# The density of AlGaAsN (Pmm2) as a function of biaxial strain in the (001) plane, and where it hits the target

Target: a density of 4.581 g/cm³ for AlGaAsN (Pmm2), with a tolerance of 0.005 g/cm³. The setting to vary is the biaxial strain in the (001) plane, and the calculations use PET-OMat-S in UPET 0.3.1. We can only run the calculations at 0, +0.75, +1.5 and +2.25 %.

Run one is at 0 %. It gives 4.650 g/cm³. So far the result is too high. We know that stretching a crystal usually lowers its density, so the next run uses +1.5 %. It gives 4.580 g/cm³. This meets the target of 4.581 g/cm³ within the tolerance. The search is complete. If exactly 4.581 g/cm³ were needed, interpolation between the runs points to about +1.479 %.